At which biaxial strain in the (001) plane does the mean nearest-neighbour distance of CoNi3Si8 (Pmmm) come to 2.297 Å, within 0.001 Å? I answered this with calculations using PBEsol in VASP 6.6.1. Only -1.5, -0.75, 0, +0.75 and +1.5 % can be used as settings.

At 0 %, the first calculation yields 2.303 Å.

The value so far is too high. Since stretching a crystal usually moves its atoms apart, I moved to -0.75 %, which gave 2.297 Å.

The value is within the tolerance, so the search was complete after two runs.